**Finding the biaxial strain in the (001) plane that gives YScTa2O8 (P2) a chosen in-plane stress**

The aim is to find the biaxial strain in the (001) plane at which YScTa2O8 (P2) has an in-plane stress of 1.68 GPa, to within 0.40 GPa. Each trial setting is calculated with AM05 using SIESTA 5.4.2. Runs are available at -1.6, -0.8, +0.8 and +1.6 % and at no other settings.

The first run, at +1.6 %, gives 3.76 GPa. The value obtained so far is too high. Since more stretching needs more tensile stress, the next run uses -0.8 %, which gives -1.97 GPa.

From the last two results, a linear estimate places the target at roughly +0.73 %. The run at +0.8 %, the nearest available setting, yields 1.92 GPa. That is within the tolerance, and the search stops here, after three runs in total.